The question addressed here is what biaxial strain in the (0001) plane gives MoTeS (R3m) a volume per atom of 20.5 Å³, to within 0.1 Å³. Each step is a calculation with PBE+D3(BJ), carried out in VASP 6.6.1. The available settings are limited to 0, +1.2, +2.4 and +3.6 %.

The first run, at +2.4 %, gives 20.8 Å³.

The current value is too high, and stretching a crystal usually gives it more volume. The search therefore continued with 0 %, which produced 20.1 Å³.

Drawing a straight line through the last two results puts the target near +1.4 %. At +1.2 %, the nearest setting available, the value is 20.5 Å³.

This meets the target within the tolerance, and the search finished after three runs.